## Ge2Sn2Te2SeS (Pm): reaching a target strain normal to the plane by varying the biaxial strain in the (001) plane

Using VASP with r2SCAN+rVV10, we search for the biaxial strain in the (001) plane at which the strain normal to the plane of Ge2Sn2Te2SeS (Pm) equals -3.898 % to within 0.300 %. We are restricted here to a fixed set of settings, namely -3, -1.5, +1.5 and +3 %.

At +1.5 %, the first calculation yields -2.614 %.

The result is too high. Physics helps with the next choice here: a crystal that is stretched in a plane usually gets thinner across it. Following this, we move to +3 %, which gives -3.936 %.

This value is close enough to the target, so the search is finished.

An interpolation between the runs places -3.898 % exactly at about +2.96 %.